The biaxial strain in the (010) plane at which Fe2Co (Fmmm) reaches a desired volume per atom

We look for the biaxial strain in the (010) plane that brings the volume per atom of Fe2Co (Fmmm) to 11.679 Å³, within 0.020 Å³, using PET-OMat-S calculations in UPET. We can compute the crystal only at -1.5, -0.75, 0, +0.75 and +1.5 %.

A first calculation at 0 % yields 11.464 Å³.

The current value is too low. It is known that stretching a crystal usually gives it more volume, so the search shifts to +0.75 % and finds 11.581 Å³.

A linear estimate places the target around +1.38 %. We take the nearest setting, +1.5 %, and obtain 11.692 Å³.

That is within the tolerance, so the search stops here.